Finding the biaxial strain in the (001) plane that gives SrTi2PbO6 (P4/mmm) a chosen mean nearest-neighbour distance

For SrTi2PbO6 (P4/mmm) I look for the biaxial strain in the (001) plane at which the mean nearest-neighbour distance comes to 2.1210 Å, within 0.0008 Å, using revTPSS calculations in VASP. My calculations are limited to the following settings: -0.75, 0, +0.75 and +1.5 %.

Starting at +0.75 %, I find 2.1336 Å. Since the value is too high and stretching a crystal usually moves its atoms apart, I shift to 0 %. The result there is 2.1285 Å. The linear estimate from the last two runs is about -1.10 %. The nearest setting I can use is -0.75 %, and there I obtain 2.1209 Å. That is within the tolerance, so I stop here.